### Finding the shear strain between [110] and [001] at which MgSe (rock salt) reaches a target minimum direct gap

At which shear strain between [110] and [001] does the minimum direct gap of MgSe (rock salt) come to 3.687 eV, within 0.020 eV? Calculations with G0W0@PBE, run in VASP, are used to settle this. A prior relaxation with PBEsol provided the crystal structures on which these calculations are based. Runs are possible only at the following settings: 0, +1.8, +3.6 and +5.4 %.

The initial run is made at 0 % and returns 3.881 eV. With the starting setting at the edge of what is available and its result above the target, the search can only proceed in one direction. It moves to +3.6 %, where the calculation returns 3.683 eV.

Since the result falls inside the tolerance, the search is complete after two runs. An interpolation between the calculated points places the exact value of 3.687 eV at about +3.53 %.